For TiIr3O8 (C2/m), we look for the pressure at which the mean nearest-neighbour distance comes to 1.9373 Å, allowing a deviation of 0.0020 Å. Each run uses PBEsol in Quantum ESPRESSO. Calculations are available only at the following settings: 0, 2.5, 5 and 10 GPa.

A first calculation at 0 GPa returns 1.9586 Å.

The value so far is too high. Because pressure usually brings the atoms closer together, the next setting should lie on the side this indicates, so we try 5 GPa. It gives 1.9449 Å.

The linear estimate from the last two runs is about 7.8 GPa. Taking the nearest setting, 10 GPa, we find 1.9327 Å.

No setting meets the target of 1.9373 Å. Its value falls between the results for 5 GPa and 10 GPa, which are neighbours, but both miss it. Of the two, 10 GPa comes closest at 1.9327 Å, and linear interpolation places the target at about 8.1 GPa.